We want to know at which biaxial strain in the (0001) plane the band gap of WSeS (P6_3mc) comes to 1.073 eV, allowing 0.010 eV either way. r2SCAN calculations in GPAW 26.7.0 will tell us. The crystal structures had been relaxed with r2SCAN+D3(BJ) before these calculations. In this exercise, calculations are limited to -1, 0, +1 and +2 %.

The first run, at 0 %, gives 1.048 eV. The result is too low, but a single run cannot tell us which way to move. A second run at +2 % gives 0.844 eV.

The result moved away from the target, so we switch sides and calculate at -1 %. It gives 1.079 eV. This is within the tolerance, so the search ends here. By interpolation, the setting for exactly 1.073 eV is about -0.81 %.